Finding the biaxial strain in the (010) plane at which MgSiO3 (P2_1/c) reaches a target band gap

Calculations with HSEsol in the unnamed code are used to find the biaxial strain in the (010) plane at which the band gap of MgSiO3 (P2_1/c) equals 6.57 eV within 0.01 eV. Geometries come from a prior relaxation with r2SCAN. Only the settings -1.6, -0.8, 0, +0.8 and +1.6 % are available for calculation, and no values in between can be run.

First, 0 %: the run gives 6.61 eV. The value is too high. One run gives no direction, so the next run is at +1.6 %, giving 6.49 eV.

By a straight line through the last two runs, the target lies at about +0.53 %. Taking the nearest setting, +0.8 %, the result is 6.55 eV. The search ends without a match. The target of 6.57 eV lies between the results for 0 % and +0.8 %, which are adjacent settings, yet both miss the tolerance. Of the two, +0.8 % comes closest with 6.55 eV. Linear interpolation puts the target near +0.53 %.